# Search over biaxial strain in the (11-20) plane for the strain normal to the plane of In2O3 (R-3c)

In2O3 (R-3c): vary biaxial strain in the (11-20) plane until the strain normal to the plane is -0.8 % (tolerance 0.1 %). Calculated with PBEsol using VASP. Runs are available only at -1.5, -0.75, +0.75 and +1.5 %.

Initial setting -0.75 %, result 0.7 %. +0.75 % was chosen next because a crystal that is stretched in a plane usually gets thinner across it and the value so far is too high. It gives -0.7 %. This is within the tolerance around the target of -0.8 %, so the search ends here after two runs.